## Density of states near the Fermi level of Sc2AlGa (Cmmm) as a function of biaxial strain in the (100) plane

We search for the biaxial strain in the (100) plane that brings the density of states near the Fermi level of Sc2AlGa (Cmmm) to 0.711 states/eV per atom ± 0.005 states/eV per atom, using PBE in CP2K. Calculations are available only at 0, +0.8, +1.6 and +2.4 %.

Starting from 0 % gives 0.615 states/eV per atom. At the end of the range, the first run fell short of the target. That leaves the settings on one side only. With +0.8 %, the result is 0.642 states/eV per atom.

A straight line through the last two runs reaches the target at about +2.84 %. The nearest available setting is +2.4 %, which gives 0.712 states/eV per atom. The value of 0.712 states/eV per atom at +2.4 % is within tolerance, so the search stops after three runs.